# The electron affinity of films that contain zinc: selection of a crystal with the wanted value

Sought is the crystal among 13 films that contain zinc with an electron affinity of 3.949 eV, within 0.040 eV. The electron affinity is calculated one candidate at a time with PBE+D3(BJ) in SIESTA. The crystal structures were relaxed with PBE before these calculations. From previous calculations, the band gap is available for each candidate. These values are given below.

```
candidate         crystal structure    film  band gap (eV)
MgZnO2(11-20)                  R-3m   6.1 Å           0.93
ZnCd2Te3(100)                 I-4m2   4.6 Å           2.23
ZnCdTe2(11-20)                 P3m1   9.0 Å           1.95
ZnS(11-20)                      R3m   5.8 Å           3.03
Zn2SeS(11-20)                  P3m1   7.9 Å           2.63
ZnCd2Se3(100)                 I-4m2   6.4 Å           1.70
ZnSiN2(100)                  Pna2_1  10.6 Å           2.05
Zn4CdTeS4(11-20)                R3m   6.0 Å           2.12
Zn3CdS4(11-20)                 P3m1   5.9 Å           2.66
Mg2ZnCdO4(11-20)                R3m   7.8 Å           1.34
Mg3ZnO4(110)                 P4/mmm  10.7 Å           2.58
MgZnSe2(10-10)               P6_3mc   3.6 Å           2.74
Mg2ZnTe2S(11-20)               P3m1   6.5 Å           2.19
```

The choice is guided by a trend seen in earlier results for films that contain zinc: as the band gap rises, the electron affinity mostly falls.

The search starts with Zn2SeS(11-20), for which 3.481 eV is obtained. The result is too low. Zn4CdTeS4(11-20), whose band gap is smaller at 2.12 eV, follows and gives 3.520 eV. Since the value is too low, ZnCd2Se3(100) is calculated next for its smaller band gap of 1.70 eV. The result is 3.952 eV. This crystal is therefore the one that was sought, and the search ends.